## Search for a given Grüneisen parameter among crystals that contain indium

The search looked for a Grüneisen parameter of 1.89, within 0.06, among 15 crystals that contain indium. Each candidate was calculated in turn in VASP at the PBEsol level. Earlier calculations had given the bulk modulus for each candidate, listed in the table below.

| candidate | structure | bulk modulus (GPa) |
|---|---|---|
| AlIn2N3 | P3m1 | 152 |
| Al2InSbP2 | I-4m2 | 67 |
| In3SbAsP | Cm | 54 |
| In4BiP3 | P-43m | 56 |
| AlInO3 | R3c | 181 |
| In4AsP3 | P-4m2 | 64 |
| InAlN2 | P3m1 | 162 |
| Ga3InN4 | Cm | 170 |
| InAgO2 | P6_3/mmc | 124 |
| In2HgTe4 | I-4 | 26 |
| Sc2AlInN4 | R-3m | 213 |
| ScIn3N4 | Pm-3m | 186 |
| Y2ScInN4 | P4mm | 176 |
| In4Sb3P | P-43m | 48 |
| GaIn2N3 | I-4m2 | 149 |

Earlier results for crystals that contain indium showed that those with a higher bulk modulus mostly had a larger Grüneisen parameter, and this guided the choice of candidates.

For the first candidate, In3SbAsP, the result was 0.53. Too low. The search moved to a higher bulk modulus and chose Sc2AlInN4, at 213 GPa, which gave 1.91. The target was reached by Sc2AlInN4, at 1.91.